For CoNiTe2 (P-3m1), which pressure brings the lattice parameter c to 5.2244 Å, within 0.0100 Å? Each trial is a PBE calculation in CP2K. The available settings are 0, 5, 10 and 20 GPa. There are no runs at any other setting.

The first calculation, at 20 GPa, yields 5.0733 Å. The value so far is too low. Since pressure usually shortens the lattice parameters, the next setting to try is 5 GPa, on the side that this points to. It gives 5.2497 Å.

The target lies between the results at 5 GPa and 20 GPa, so next is 10 GPa, between the two. It gives 5.1808 Å. The search ends without a match. The target of 5.2244 Å falls between the results for 5 GPa and 10 GPa, which are neighbours, but both miss the tolerance. 5 GPa comes closest with 5.2497 Å. Interpolating linearly gives about 6.8 GPa for the target.